Search over isotropic strain for the target pressure of Ru (hcp)

We looked for the isotropic strain at which the pressure of Ru (hcp) comes to 25.0 GPa, allowing a tolerance of 3.0 GPa. Each run used LDA in the unnamed code. Bear in mind that we can only look at -3, -2.5, -2, -1.5, -1, -0.5, +0.5, +1, +1.5, +2, +2.5 and +3 %, since those are the settings for which runs can be done here.

The search begins at -3 %, which gives 41.5 GPa.

The value so far is too high. Since compressing the lattice raises the pressure, the next setting to try is -1.5 %, which gives 18.5 GPa.

A straight line through the last two runs reaches the target at about -1.92 %. The nearest available setting is -2 %, which gives 25.6 GPa.

That is close enough to the target of 25.0 GPa, and the search ends.

The following table gathers the runs described above, listed in the sequence in which they were made.

```
strain (%)	pressure (GPa)
-3	41.5
-1.5	18.5
-2	25.6
```